## Search over biaxial strain in the (001) plane for a chosen volume per atom of In5Sb3As2 (I-4m2)

The question was at which biaxial strain in the (001) plane the volume per atom of In5Sb3As2 (I-4m2) would be 33.310 Å³, with a tolerance of 0.050 Å³. It was answered by runs with PBE in VASP. The runs were restricted to the following settings: -2.25, -1.5, -0.75 and 0 %.

A first calculation at 0 % yielded 33.709 Å³.

The result up to this point was too high. Because stretching a crystal usually gives it more volume, the setting was changed to -0.75 %. This gave 33.466 Å³.

The straight line through the two most recent results crossed the target near -1.23 %. At -1.5 %, the nearest available setting, the result was 33.217 Å³.

The results for the neighbouring settings -1.5 % and -0.75 % lay on either side of 33.310 Å³, and both were outside the tolerance. The closest was 33.217 Å³, obtained with -1.5 %. Interpolating linearly between the two results gave about -1.22 % for the target.